# Searching crystals of space group I4mm that contain oxygen for a wanted maximum zone-centre phonon frequency without LO shift

The search covers 9 crystals of space group I4mm that contain oxygen. Target: a maximum zone-centre phonon frequency without LO shift of 595 cm⁻¹, within 10 cm⁻¹. Each run is one PBEsol calculation in VASP 6.6.1 for one candidate. Earlier calculations give the mean nearest-neighbour distance of each candidate:

```
candidate  mean nearest-neighbour distance (Å)
LuMgAlO4                                1.8554
ZrHfN2O                                 2.0179
LaLuMgO4                                2.0359
HfWO5                                   1.8674
SrLaAlO4                                2.0764
KNa2LiO2                                2.1219
BaTi2PbO6                               2.0416
SrLaInO4                                2.1655
ScBiSO2                                 2.3220
```

For crystals of space group I4mm that contain oxygen, a larger mean nearest-neighbour distance mostly means a lower maximum zone-centre phonon frequency without LO shift. We use this to choose the next candidate. First candidate: BaTi2PbO6. Result: 786 cm⁻¹. The result is above the target. Next: a crystal with a larger mean nearest-neighbour distance, namely SrLaInO4 (2.1655 Å). Result: 704 cm⁻¹. Too high. We move to a larger mean nearest-neighbour distance and pick ScBiSO2, whose mean nearest-neighbour distance is 2.3220 Å. This gives 531 cm⁻¹. The search ends here without a match. The results so far and the search rule place the wanted mean nearest-neighbour distance between 2.1655 Å and 2.3220 Å. No untried candidate falls in that range. The closest result is that of ScBiSO2, at 531 cm⁻¹.